The aim is to identify which of 8 crystals of space group P6_3/mcm has a density of 4.3 g/cm³, within 0.3 g/cm³. The density is calculated for one candidate at a time with MACE-MPA-0 in MACE. For guidance, the mean atomic mass of every candidate, known in advance, is tabulated below.

```
candidate,mean atomic mass (u)
Ta3SnS6,85.39
Mo5Si3,70.50
Ti5Si3,40.45
Y2Si3O9,29.00
W5N6,91.20
In2Si3O9,32.71
Zr5Si3,67.55
Hf3Ta2Al3,122.29
```

For crystals of space group P6_3/mcm, earlier results indicate that the density is mostly higher where the mean atomic mass is higher. The candidates are chosen on this basis. W5N6 was calculated first and yielded 14.7 g/cm³. Since the value was above the target, Y2Si3O9 was tried next, with a lower mean atomic mass of 29.00 u. The result was 3.5 g/cm³. A linear estimate from the last two points places the target near a mean atomic mass of 33.44 u. The closest remaining candidate is In2Si3O9, at 32.71 u, which yielded 4.2 g/cm³. This is within the tolerance of the target, so this crystal is the one sought, and the search was ended after three runs.